**Screening crystals of space group P3m1 for effective electron mass**

Problem: find one of 10 crystals of space group P3m1 with an effective electron mass of 0.083 mₑ, allowing 0.020 mₑ. Calculations use PBE in SIESTA 5.4.2, one candidate at a time. All structures had been relaxed with r2SCAN before these calculations were made.

The band gap of each candidate is known from earlier calculations and is listed below.

| candidate | band gap (eV) |
|---|---|
| Ga2InBN4 | 1.1 |
| Zn2CdSe3 | 1.0 |
| Mg3Zn3SeS5 | 2.1 |
| InAlN2 | 0.5 |
| ScGa2BN4 | 2.1 |
| YGa2BN4 | 1.8 |
| Zn4CdS5 | 1.7 |
| LaYO3 | 4.0 |
| ScIn2BN4 | 0.8 |
| GaAlN2 | 2.7 |

In earlier results for crystals of space group P3m1, crystals with a larger band gap mostly have a larger effective electron mass. This rule, which applies to crystals of space group P3m1, directs the search. We begin with GaAlN2 and obtain 0.267 mₑ. The value exceeds the target, so the choice moves to a smaller band gap. Mg3Zn3SeS5 (2.1 eV) gives 0.202 mₑ. From the last two results, a linear estimate gives a band gap of roughly 1.0 eV. Among the candidates left, Zn2CdSe3 is nearest with 1.0 eV. The result is 0.094 mₑ. Since this agrees with the target 0.083 mₑ, the crystal sought has been found.